The question here is which biaxial strain in the (001) plane brings the maximum zone-centre phonon frequency without LO shift of SiGeO4 (Cmmm) to 1016.8 cm⁻¹, within 2.0 cm⁻¹. I ran rigid-ion Morse in LAMMPS 22 Jul 2025 to find it. The available runs cover -0.8, 0, +0.8 and +1.6 % and nothing in between.

At 0 % the result is 1002.9 cm⁻¹. Since the result is too low and one point gives no direction, I add a run at +0.8 %. It gives 989.8 cm⁻¹. A linear estimate gives about -0.85 %. The nearest available setting is -0.8 %, and there the value is 1017.6 cm⁻¹. This lies close enough to the target of 1016.8 cm⁻¹, and I stopped after three runs.